Target: a density of 4.357 g/cm³ for GaAlAs2 (P3m1), give or take 0.007 g/cm³. The setting to find is the pressure. Calculations are done with PET-OMat-S in UPET. The available settings are 0, 0.5, 1, 1.5 and 2 GPa. There are no runs at any other setting.

We start at 0 GPa. That gives 4.324 g/cm³.

The value so far is too low. Since pressure raises the density, the next setting to try is 1 GPa, on the side that this points to. It gives 4.391 g/cm³.

A linear estimate from the last two runs gives about 0.49 GPa. The closest available setting is 0.5 GPa, and it gives 4.358 g/cm³.

That is within the tolerance, so the search stops here.

For reference, the runs just described, in the order they were carried out:

| pressure (GPa) | density (g/cm³) |
|---|---|
| 0 | 4.324 |
| 1 | 4.391 |
| 0.5 | 4.358 |